### Locating a prescribed density within a set of crystals that contain platinum

The question is which of 9 crystals that contain platinum has a density of 9.31 g/cm³, to within 0.30 g/cm³. Candidates are calculated one after the other with LDA in Quantum ESPRESSO.

The mean atomic mass is already known for every candidate. The table below lists it.

| candidate | structure | mean atomic mass (u) |
|---|---|---|
| Al2Pt | antifluorite | 83.0 |
| CuPt | P3m1 | 129.3 |
| NiPt | R-3m | 126.9 |
| YPt3 | Cu3Au type | 168.5 |
| Pt2SiGe | Pmc2_1 | 122.7 |
| LiAlPtSn | F-43m | 86.9 |
| Ti3Pt | Pm-3n | 84.7 |
| Nb4ZnPt | C2/m | 105.3 |
| PtRu2 | P-62m | 132.4 |

In crystals that contain platinum, the density has mostly increased with the mean atomic mass in earlier results. The search relies on this tendency when choosing candidates. For the first candidate, NiPt, the density is 16.64 g/cm³. The target lies below this value. The next crystal should have a lower mean atomic mass, and Al2Pt, at 83.0 u, is chosen. Its result is 8.26 g/cm³. The last two results define a straight line that meets the target at a mean atomic mass near 88.5 u. The candidate LiAlPtSn, with 86.9 u, comes closest. The calculation gives 9.27 g/cm³. This crystal is therefore the one sought, and the search ends.